For ZrHfGe2O8 (I-4), we seek the biaxial strain in the (100) plane at which the band gap equals 5.522 eV within 0.020 eV, using HSE06@PBE calculations in GPAW. The structures used here come from an earlier relaxation with PBE. For reference, the available settings are 0, +1, +2 and +3 %, and no others.

At 0 %, the first calculation yields 5.892 eV.

A value above the target at the outermost setting leaves settings on one side only. The next, +2 %, yields 5.649 eV.

The last two points define a straight line that meets the target at about +3.0 %. At +3 %, the closest available setting, the value is 5.534 eV.

This lies within the tolerance, so the search ends after three runs.